# The phonon-limited electron mobility at 300 K in the strained plane of InBN2 (P-4m2) as the biaxial strain in the (110) plane is varied

The task is to find the biaxial strain in the (110) plane at which InBN2 (P-4m2) has a phonon-limited electron mobility at 300 K in the strained plane of 677 cm²/(V s), to within 2 cm²/(V s), using calculations with PBEsol in Quantum ESPRESSO 7.5. For the mobility, the bands were fitted to HSE06 in VASP, and the electron–phonon couplings come from a GGA in Quantum ESPRESSO. Keep in mind that runs are available only at -1, -0.5, 0, +0.5 and +1 %, so the answer has to be one of these values.

We begin with a run at 0 %, which gives 696 cm²/(V s). The value lies above the target. Since one run does not show the direction, we try -0.5 % next, which gives 677 cm²/(V s). That is close enough to the target of 677 cm²/(V s), and the search stops after two runs.